This part looks for the biaxial strain in its plane that gives WS2 (single layer) a minimum optical phonon frequency of 308.0 cm⁻¹, within 0.6 cm⁻¹. All runs use GFN1-xTB in tblite 0.8.0. The settings we can compute are limited to 0, +0.75, +1.5 and +3 %.

Our first run is at +3 % and gives 295.8 cm⁻¹. A first run at the outermost setting gave a value that was too low. The only way to go from there is toward the other end, so we tried +0.75 % next and got 305.6 cm⁻¹.

The linear estimate from the last two runs is about +0.20 %. The nearest setting we can use is 0 %, and it gives 308.4 cm⁻¹. This is close enough to the target of 308.0 cm⁻¹, and the search ends after three runs.